CaCu2O2 (I4_1/amd): determination of the biaxial strain in the (001) plane that yields a target band gap

This section describes a search for the biaxial strain in the (001) plane that brings the band gap of CaCu2O2 (I4_1/amd) to 1.445 eV, with a tolerance of 0.010 eV. All runs use PBE in Quantum ESPRESSO. Runs are restricted to the settings -2, -1, 0, +1 and +2 %.

Starting at +2 %, the first result is 1.645 eV. Because the first run was placed at the end of the available range and its value was too high, the search is restricted to the settings on one side. The next run uses 0 %, and 1.512 eV is obtained.

A straight line through the last two runs reaches the target at about −1.0 %. The nearest available setting, −1 %, is used next and gives 1.452 eV. With this result inside the tolerance, the search is complete after three runs.